## Search of films with (110) faces for a specified value of ionisation energy

Among 11 films with (110) faces, which one has an ionisation energy of 4.66 eV, to within 0.07 eV? Candidates are calculated one after the other with PBE in the unnamed plane-wave code.

The band gap of each candidate is known from earlier calculations and is listed below.

```
candidate       crystal structure                     film  band gap (eV)
SiC(110)              zinc blende         10.8 Å, H-capped            1.8
CsCl(110)                       –  14 Å, Cl at the surface            4.3
Ga5Bi2Sb3(110)                  –  11 Å, Bi at the surface            0.3
InHO2(110)                 Pmn2_1                   13.6 Å            1.4
BaS(110)                rock salt                   11.4 Å            1.7
NaFeF3(110)                  Cmcm                   12.1 Å            0.3
AlCuSe2(110)                I-42d                    4.0 Å            2.5
GeSn(110)             zinc blende          8.8 Å, H-capped            0.5
PbSe(110)               rock salt                   13.2 Å            1.0
InSb(110)             zinc blende                    7.0 Å            0.3
ZnTe(110)             zinc blende                   10.9 Å            1.6
```

The selection of candidates is guided by earlier results for films with (110) faces, in which a larger band gap mostly goes with a higher ionisation energy.

1. Starting with InHO2(110), the result obtained is 6.56 eV.
2. The target has been exceeded, which calls for a smaller band gap. The next candidate is Ga5Bi2Sb3(110), with 0.3 eV, and the result is 4.10 eV.
3. Fitting a straight line to the last two points gives a band gap of roughly 0.6 eV for the target. Among the candidates left, GeSn(110), with 0.5 eV, is closest. Its result is 4.54 eV.
4. Since the result falls short of the target, the next candidate should have a larger band gap. PbSe(110), at 1.0 eV, is selected and yields 4.70 eV.

The value agrees with the target of 4.66 eV within the tolerance, so this crystal is the one being looked for.